9 crystals that contain nitrogen. Looking for a minimum direct gap of 4.798 eV (within 0.100 eV). One calculation per candidate, HSE06 in VASP 6.6.1. Crystal structures: relaxed with PBEsol first. The values here were calculated on those. Candidates and their mean atomic mass, known in advance:

```
candidate    structure  mean atomic mass (u)
YAlInN3           P3m1                  45.5
Sc2AlN3          P-3m1                  26.5
ScAl2GaN4        P-42m                  28.1
NaHfCuN2         P-4m2                  58.6
ScInN2            P2/m                  46.9
LuY3Si6N8O6         Cm                  34.1
LiPN2            I-42d                  16.5
HfGe2N4            R3m                  54.3
TiZnN2           I-42d                  35.3
```

For crystals that contain nitrogen, a higher mean atomic mass mostly goes with a smaller minimum direct gap. That is from earlier results. We use it to pick the next candidate. First calculation, HfGe2N4: 2.197 eV. This is below the target, so a crystal with a lower mean atomic mass is next: ScAl2GaN4, with 28.1 u. It gives 4.741 eV. That matches the target of 4.798 eV. This is the crystal we looked for.